The question was at which biaxial strain in the (100) plane the volume per atom of Mg3ZnO4 (Pmmm) would come to 9.53 Å³, with a tolerance of 0.02 Å³. Calculations with rigid-ion Morse in LAMMPS were used to answer it. Only the settings -1, 0, +1 and +2 % were accessible to the calculations.

We started at 0 %, which gave 9.41 Å³. The result was too low, and it is known that stretching a crystal usually gives it more volume. The search therefore moved to +2 %, which gave 9.67 Å³. A straight line through the last two runs reached the target at about +0.9 %. The nearest available setting was +1 %, which gave 9.54 Å³. This met the requirement, and no further runs were made.